For SiC (P6_3mc), the goal is a distance to the site's neighbours of 2.125 Å within 0.002 Å, and the share of Si replaced by Ag that gives it is sought through PET-OMat-S+D3(BJ) calculations in UPET. The available settings were limited to 0, 2.78, 6.25 and 25 %.

A first run is made at 0 % and gives 1.881 Å.

A value below the target came from the very first run, which used an extreme setting. Only the settings on the opposite side are left, and 6.25 % is tried next, giving 2.126 Å.

That result lies close enough to 2.125 Å, so no further run is needed.

Interpolation between the runs puts the setting for exactly 2.125 Å at about 6.22 %.